The task: among 12 crystals that contain arsenic, find one whose Debye temperature is 244.8 K, within 10.0 K. We run PBE in VASP for one crystal at a time.

From earlier calculations, each candidate has a known volume per atom. The table collects them.

```
candidate         volume per atom (Å³)
Al4SbAs3 (Amm2)                 25.157
Na3As (P6_3/mmc)                25.399
Al4SbAsP2 (R3m)                 23.669
AlGaSbAs (Cm)                   26.695
GaIn5As6 (Cm)                   28.599
Al5AsP4 (R3m)                   21.371
In3As2P (I-4m2)                 28.546
Al7As5P2 (R3m)                  22.745
HfAs (rock salt)                19.893
Al2B3As5 (C2)                   17.406
Al5As4P (R3m)                   22.983
Al2SbAs (Pmn2_1)                26.713
```

Earlier results for crystals that contain arsenic show that those with a larger volume per atom mostly have a lower Debye temperature. We use this to guide the choice. We begin with Al4SbAs3 and get 350.4 K. That is too high. So next we pick a crystal with a larger volume per atom: GaIn5As6, at 28.599 Å³. It gives 243.1 K. That is close enough to 244.8 K. This crystal is the one we wanted.